At which share of Cl replaced by Br does the volume per atom of HfTiN2Cl2 (P2_1/m) reach 19.926 Å³, within 0.090 Å³? Calculations with optB88-vdW in CP2K 2026.2 answer this. Runs are possible only at the following settings: 0, 25, 50, 75 and 100 %.

At 50 % the result is 18.928 Å³.

Too low, with no direction known from one run. A second run at 75 % yields 19.384 Å³.

The change was in the right direction but insufficient, so 100 % is next: 19.871 Å³.

That is close enough to the target, so the search stops here.